Task: find the pressure at which NaYS2 (R-3m) has an elastic constant C13 of 34.1 GPa, within 0.4 GPa. The runs use PBEsol in Quantum ESPRESSO. The available settings are 0, 0.5, 1 and 2 GPa, and no others.

The first run is at 0 GPa. It gives 25.2 GPa. The first value was too low, and it came from an end setting. Only one direction is open. The next run uses 0.5 GPa and gives 27.5 GPa. A linear estimate from the last two runs gives about 1.93 GPa. The closest setting we can use is 2 GPa. The result is 34.0 GPa. This is within the tolerance. The search ends.

All runs described above are listed here in order.

```
pressure (GPa),C13 (GPa)
0,25.2
0.5,27.5
2,34.0
```